Using Quantum ESPRESSO with PBEsol, 13 crystals that contain tin are screened one at a time for a volume per atom of 14.2 Å³, within 0.7 Å³.

Each candidate's mean atomic mass is available beforehand, as listed here.

| candidate | structure | mean atomic mass (u) |
|---|---|---|
| SiGeSn2O8 | Immm | 38.8 |
| CaCdCu4Sn2S8 | P-42m | 56.3 |
| TiNi4SnO8 | F-43m | 37.8 |
| ZnSnPbS3 | P3m1 | 81.2 |
| SrTiSnPbO6 | P4/mmm | 55.7 |
| HfTiSn2O6 | Amm2 | 56.0 |
| Ni2AuSn | F-43m | 108.3 |
| Sn2Pb4Bi2O13 | Imm2 | 80.6 |
| CdSnAs2 | I-42d | 95.2 |
| ZrSnPb2O6 | P4mm | 72.0 |
| Ge3Sn | I-42d | 84.1 |
| TiSn3O8 | P3m1 | 44.3 |
| GeSnO4 | Pmmm | 42.6 |

Earlier results for crystals that contain tin show that those with a higher mean atomic mass mostly have a larger volume per atom. This guides the choice of candidates.

Starting with Sn2Pb4Bi2O13 gives a volume per atom of 15.1 Å³. Next, ZrSnPb2O6, picked for its lower mean atomic mass of 72.0 u because the last value was too high. It returns 14.0 Å³. That matches the target of 14.2 Å³, and the search ends after two runs.